## Finding the biaxial strain in the (0001) plane at which ZrHfTi2Nb2N6 (P3m1) reaches a target volume per atom

Target: a volume per atom of 10.299 Å³ ± 0.030 Å³ for ZrHfTi2Nb2N6 (P3m1). Runs with PBEsol in VASP vary the biaxial strain in the (0001) plane until the target is met. Runs are possible only at -2.4, -1.2, 0, +1.2 and +2.4 %.

The first run, at +2.4 %, gives 10.717 Å³. The current result is too high. It is known that stretching a crystal usually gives it more volume. This points to +1.2 %, which gives 10.595 Å³. By a straight line through the two latest runs, the target falls at about −1.7 %. The closest setting, −1.2 %, yields 10.319 Å³. With this result inside the tolerance, the search ends. It takes three runs in all.